Which of 11 crystals that contain tin has a Young's modulus of 54 GPa, within 5 GPa? The Young's modulus is calculated for one candidate at a time, with SevenNet-l3i5 in SevenNet. Earlier calculations report the volume per atom for all candidates. The values are collected in the following table.

```
candidate          volume per atom (Å³)
Ba3Ru2SnO9 (Cmmm)                13.892
Ti2Ga2GeSn (P4mm)                17.974
Mg4SnPbO8 (F-43m)                12.044
CoNiAu2Sn4 (C2/m)                20.147
AuPd2Sn (Ama2)                   17.452
Si3Sn2C (P321)                   20.905
Pd3PtGe2Sn2 (Pm)                 18.430
CuAgSn2 (Pmma)                   21.626
Si3Ge3Sn2 (P2_1)                 25.169
Sn4Se7S (C2)                     33.987
InW6Sn (Pm-3)                    17.044
```

We choose candidates using a trend in earlier results for crystals that contain tin. In these, the Young's modulus is mostly lower when the volume per atom is larger.

CuAgSn2 is the first candidate. It gives 31 GPa. Since the value is too low, we move to a smaller volume per atom. The candidate is Pd3PtGe2Sn2 (18.430 Å³), which gives 57 GPa. This is the crystal we were looking for. No more candidates are needed.